Target: a Debye temperature of 394.1 K, within 8.0 K. Candidates: 12 crystals that contain cadmium. Method: SevenNet-0 in SevenNet, one candidate per run. For each candidate, the volume per atom from earlier calculations is as follows:

| candidate | volume per atom (Å³) |
|---|---|
| ZnCd2Co6Si3 (Cmmm) | 12.54 |
| MgZnCd2O4 (R3m) | 14.61 |
| Cd5S4O (I-4m2) | 24.19 |
| Ba3CdSb2O9 (P-3m1) | 15.03 |
| HfCd2SnO6 (R3) | 13.02 |
| MnCdSeS (Cm) | 26.01 |
| CdSnP2 (Amm2) | 26.49 |
| Ba3Mg2CdB3O9F3 (R3) | 14.52 |
| La2CdS4 (spinel) | 29.45 |
| MgZn6CdO8 (Pm) | 12.91 |
| MnCdSe2 (I4_1/amd) | 21.95 |
| MgCd4HgSeS5 (Cm) | 26.50 |

Earlier results for crystals that contain cadmium show that a larger volume per atom mostly goes with a lower Debye temperature. This guides the choice.

First calculated is MgCd4HgSeS5: 192.3 K.

Since the result lies below the target, ZnCd2Co6Si3 comes next, with a smaller volume per atom of 12.54 Å³. Its value is 387.8 K.

With this result, the crystal sought is found after two runs.